Finding the pressure at which Rh (fcc) reaches a set lattice parameter a

Aim of these runs: find the pressure at which the lattice parameter a of Rh (fcc) comes to 3.7572 Å within 0.0020 Å. Method: MEAM, program: LAMMPS. I can only run the calculations at 0, 2.5, 5, 7.5 and 10 GPa.

Run 1, at 0 GPa, gives 3.8000 Å. The value so far is too high. Since pressure usually shortens the lattice parameters, I moved to 2.5 GPa, which gives 3.7885 Å.

From a straight line through the last two runs the target should lie at about 9.3 GPa. At 10 GPa, the closest I can use, I get 3.7570 Å. The result matches the target of 3.7572 Å closely enough, so I end the search.